Which of these 9 crystals of space group P-43m has a band gap of 9.9 eV, within 0.2 eV? We calculate the band gap one candidate at a time, using rSCAN in VASP. Mean nearest-neighbour distance for each candidate, known from earlier calculations:

| candidate | mean nearest-neighbour distance (Å) |
|---|---|
| In3BP4 | 2.24 |
| Ti4PdPt3Sn4 | 2.66 |
| Ta4Fe4BiSb3 | 2.56 |
| Al4SbAs3 | 2.50 |
| LiGaF4 | 1.79 |
| LiBF4 | 1.49 |
| In4SbAs3 | 2.68 |
| GaB3P4 | 2.05 |
| ScB3N4 | 1.69 |

Earlier results for crystals of space group P-43m show that a larger mean nearest-neighbour distance mostly goes with a smaller band gap. This guides the choice.

Start: Ta4Fe4BiSb3, with a band gap of 1.0 eV. The result is below target. We move to a smaller mean nearest-neighbour distance and pick LiBF4 (1.49 Å). Result: 9.8 eV. The target was 9.9 eV. This crystal meets it, so the search stops.